A survey of crystals that contain gallium for a target estimated Vickers hardness

To identify, among 13 crystals that contain gallium, a crystal with an estimated Vickers hardness of 13.03 GPa to within 0.40 GPa, PET-OMat-S+D3(BJ) calculations in UPET are carried out for one candidate after another.

The table below lists the mean nearest-neighbour distance of each candidate, taken from calculations carried out previously.

```
candidate    structure  mean nearest-neighbour distance (Å)
Ga4InSbAs4         R3m                               2.4965
Ga3InSbAs3          Cm                               2.5036
GaInN2            P3m1                               2.0038
Ga2InSb3          C222                               2.6911
AlGaInAs3           Pm                               2.4852
Ga4SbAsP2           Pm                               2.4070
Al2GaIn3P6        P3m1                               2.4240
Ga4In3Sb7          R3m                               2.6936
AlGa7As6P2          R3                               2.3996
AlGa2Sb2As        Imm2                               2.5689
AlGa2P2N            Cm                               2.0790
AlGaB2N4            Cm                               1.6662
Ga2B2Sb2AsP         Pm                               2.2195
```

Among crystals that contain gallium, a larger mean nearest-neighbour distance has generally gone together with a lower estimated Vickers hardness in earlier results. The search makes use of this.

1. The first candidate is AlGa2P2N, whose estimated Vickers hardness comes out at 9.05 GPa.
2. Being too low, the result points towards a smaller mean nearest-neighbour distance. The choice falls on GaInN2 (2.0038 Å), which gives 11.57 GPa.
3. This is too low, so a crystal with a smaller mean nearest-neighbour distance is taken next: AlGaB2N4, whose mean nearest-neighbour distance is 1.6662 Å. It gives 24.53 GPa.

After three runs, the search ends without a match. The rule that guided it, together with the values obtained, points to a mean nearest-neighbour distance between 1.6662 Å and 2.0038 Å for a target of 13.03 GPa, but no candidate left untried lies in that range. Of the crystals computed, GaInN2 came closest, with 11.57 GPa.